Out of 9 crystals that contain carbon, the aim was to find one with a density of states near the Fermi level of 0.191 states/eV per atom, allowing 0.006 states/eV per atom. Candidates were calculated one after another with r2SCAN+rVV10 in VASP 6.6.1. The calculations started from structures that had been relaxed with rVV10.

The mean atomic mass of each candidate was already known and was listed in the table below.

```
candidate,mean atomic mass (u)
Si3Ge2SnC2 (P3m1),47
SiC (P3m1),20
Si3Ge2PbC2 (P3m1),58
SiC (rock salt),20
Ge2C3 (R3m),36
SnC (P3m1),65
TaC (P3m1),96
Si3SnPbC3 (P3m1),56
InHgB2C2 (P-3m1),60
```

For crystals that contain carbon, earlier results indicated that a higher mean atomic mass mostly went with a higher density of states near the Fermi level. We used this to choose among the candidates.

The search started with InHgB2C2. Its density of states near the Fermi level was 0.307 states/eV per atom. Since the last result was too high, a candidate with a lower mean atomic mass was taken. For Si3Ge2SnC2 (47 u), 0.174 states/eV per atom was obtained. A straight line through the last two results put the target at a mean atomic mass of about 49 u. Of the remaining candidates, Si3SnPbC3 came nearest, at 56 u, and gave 0.192 states/eV per atom. This crystal met the target within the tolerance, and the search ended after three runs.